**Which of the crystals of space group Pm that contain indium has the wanted formation energy**

The task is to find, among 15 crystals of space group Pm that contain indium, one whose formation energy is 0.179 eV/atom within 0.040 eV/atom. The formation energy comes from r2SCAN calculations in the unnamed plane-wave code, run for one candidate at a time. Earlier calculations give the mean nearest-neighbour distance for every candidate, listed below.

| candidate | mean nearest-neighbour distance (Å) |
|---|---|
| Al3Ga2InAs6 | 2.46 |
| Al2GaInN4 | 1.93 |
| In4As3P | 2.60 |
| Al4GaIn3 | 2.85 |
| GaIn3Sb2AsP | 2.57 |
| AlGaIn2O6 | 1.95 |
| AlGa2InSb4 | 2.68 |
| AlIn | 2.88 |
| Ga4In4As7P | 2.49 |
| AlGa2InSbAs3 | 2.50 |
| Al6In2As5N3 | 2.13 |
| Al3Ga2InSb6 | 2.67 |
| AlGa2InP4 | 2.39 |
| AlGa2InPN3 | 2.01 |
| In2AgAu5O4 | 2.08 |

Earlier results for crystals of space group Pm that contain indium show that those with a larger mean nearest-neighbour distance mostly have a higher formation energy. That guides the choice of the next candidate.

The first candidate is In4As3P, with a formation energy of -0.375 eV/atom.

To bring the value up, the next candidate has a larger mean nearest-neighbour distance: Al4GaIn3 (2.85 Å). The result is 0.159 eV/atom.

This is close enough to 0.179 eV/atom, and the search ends here after two runs.